The aim is the number of layers that brings the band gap of MoTeSe (R3m) to 0.742 eV, within 0.070 eV. Calculations with PBE+rVV10L in VASP answer this. Before the calculations, each structure was relaxed with PBE+D3(BJ). Calculations are available only at 1, 2, 3 and 5 layers.

The calculation at 3 layers comes first and gives 0.303 eV.

Too low, but with one run the direction is unknown. A second run at 2 layers gives 0.757 eV. This lies within tolerance, so the search stops after two runs.